At which share of Sn replaced by Zn does the bulk modulus of SnTe (rock salt) equal 54.6 GPa, within 0.4 GPa? Calculations with PET-MAD-S 1.6 in UPET settle it. The search is limited to 0, 25, 50, 75 and 100 %. Runs cannot be made at any other setting.

First run: at 25 %, the value is 41.1 GPa.

Too low so far. To find the direction, the next run is at 75 %. The result is 54.6 GPa.

That is close enough to 54.6 GPa. No further runs are needed.